The formation energy of crystals of two elements and the choice of one crystal to match a target

The target was a formation energy of -2.78 eV/atom, with a tolerance of 0.06 eV/atom, and the candidates were 12 crystals of two elements. Each run used PBE in ABINIT and covered a single candidate. Earlier calculations had given the mean nearest-neighbour distance for every candidate. These values are collected in the following table.

```
candidate	structure	mean nearest-neighbour distance (Å)
SnC	wurtzite	2.199
AgPt	WC type	2.801
In2O3	Pnma	2.139
SiSn	R3m	2.561
K3P	P6_3/mmc	3.320
SiO2	P3_221	1.624
Al3Ag	P-6m2	2.842
WP	WC type	2.468
AlP	P6_3/mmc	2.359
GaN	zinc blende	1.972
CdS	rock salt	2.748
BaSi2	P4_132	2.768
```

For crystals of two elements, earlier results indicated that a larger mean nearest-neighbour distance mostly went with a higher formation energy. We used this to choose among the candidates. For the first candidate, AgPt, the calculation gave -0.03 eV/atom. The last value exceeded the target, so GaN, with its smaller mean nearest-neighbour distance of 1.972 Å, was calculated next, giving -0.46 eV/atom. Being too high, the result led to the choice of SiO2, a crystal with a smaller mean nearest-neighbour distance of 1.624 Å, which yielded -2.76 eV/atom. The value was close enough to -2.78 eV/atom, and the search stopped with this crystal.